The target is a defect formation energy of 3.30 eV, within 0.30 eV. There are 12 point defects in crystals that contain nitrogen to choose from. Candidates are calculated one by one, using PBEsol in the unnamed code. Each candidate's outward shift of the neighbours comes from an earlier calculation. The table gathers these values.

```
candidate        crystal structure                                               defect  mean outward shift of neighbours (Å)
ScAlN2                        P3m1  N vacancy (next to 3 Al and 1 Sc), cell of 35 atoms                                  0.04
Ta4Nb4CN3                     P3m1      C-on-N antisite (site 3 of 3), cell of 48 atoms                                  0.01
ZrHfTi2N4                     Pmmm                         Hf vacancy, cell of 31 atoms                                  0.02
MgZnSi2N4                       Pc           Si vacancy (site 1 of 2), cell of 31 atoms                                  0.25
Ge2SnN4                     P2_1/m           Ge vacancy (site 1 of 2), cell of 27 atoms                                  0.11
Sc3Al3GaIn4BN12                 P3           In vacancy (site 3 of 4), cell of 23 atoms                                  0.01
Ta4NbN5                      P-6m2           Ta vacancy (site 1 of 2), cell of 39 atoms                                  0.07
Ga6PN5                          Cm           Ga vacancy (site 2 of 6), cell of 23 atoms                                  0.23
YAl6GaIn4N12                    P1    Ga-on-In antisite (site 1 of 4), cell of 24 atoms                                 -0.15
TiTaCN                         R3m                         Ta vacancy, cell of 27 atoms                                  0.05
In8As5N3                     I-4m2           As vacancy (site 1 of 2), cell of 31 atoms                                 -0.15
Sn3N4                         P31c            N vacancy (site 3 of 4), cell of 27 atoms                                 -0.11
```

For point defects in crystals that contain nitrogen, earlier results link two properties. When the outward shift of the neighbours is larger, the defect formation energy is mostly higher. The search follows this trend. Start with the Ta vacancy in Ta4NbN5. The calculation gives 3.94 eV. This lies above the target. A smaller outward shift of the neighbours should help. The Ta vacancy in TiTaCN is taken next, with an outward shift of the neighbours of 0.05 Å. The result is 3.25 eV. That is close enough to 3.30 eV. So this crystal is the answer. It took two runs.